Finding the share of Pb replaced by Sn that gives PbS (rock salt) a chosen volume per atom

Suppose we want the volume per atom of PbS (rock salt) to be 24.60 Å³, within 0.10 Å³. At which share of Pb replaced by Sn does this happen? We find out through calculations with PBEsol, run in GPAW. Only 0, 25, 50, 75 and 100 % are available as settings for the runs, and any answer must be chosen from among them.

Our first calculation, at 25 %, yields 25.18 Å³.
This is too high, but from a single run we cannot yet tell which way to go, so we make a second run at 0 %. It gives 25.67 Å³.
The last two runs define a straight line that crosses the target at around 55 %. At 50 %, the closest setting to that, the result is 24.61 Å³.
The run at 50 % gives 24.61 Å³, which meets the target, and the search ends here after three runs.